The task is to find a crystal with a density of states near the Fermi level of 0.39 states/eV per atom, within 0.03 states/eV per atom, among 11 films that contain zirconium. Calculations run one by one with LDA in SIESTA. Earlier calculations give the mean nearest-neighbour distance for every candidate. These values are listed here.

```
candidate       crystal structure                     film  mean nearest-neighbour distance (Å)
ZrTiSi2(100)               Pmn2_1                    9.2 Å                                2.484
ZrNi(001)                       –   8 Å, Ni at the surface                                2.494
ZrIr3(111)             Cu3Au type                    4.6 Å                                2.642
Zr2AlNi(001)                    –   8 Å, Al at the surface                                2.546
Zr9Si4C2(100)                   –   11 Å, C at the surface                                2.396
Zr3CN2(001)                  Immm                    9.9 Å                                2.211
ZrNiSi2(010)               Pmn2_1                   17.2 Å                                2.413
Zr2NiPt(001)                    –   8 Å, Pt at the surface                                2.602
Zr9Si4As2(100)                  –  11 Å, As at the surface                                2.653
ZrTiZn(001)                     –  11 Å, Zr at the surface                                2.727
Zr2NiSi(001)                    –   8 Å, Si at the surface                                2.517
```

For films that contain zirconium, earlier results link mean nearest-neighbour distance and density of states near the Fermi level. A larger mean nearest-neighbour distance mostly means a higher density of states near the Fermi level. The next candidate is chosen on that basis. The search starts with ZrTiZn(001), which gives 0.87 states/eV per atom. Too high. So the next pick has a smaller mean nearest-neighbour distance. ZrNiSi2(010), with 2.413 Å, gives 0.41 states/eV per atom. Target met by ZrNiSi2(010): 0.41 states/eV per atom. Runs made: two runs.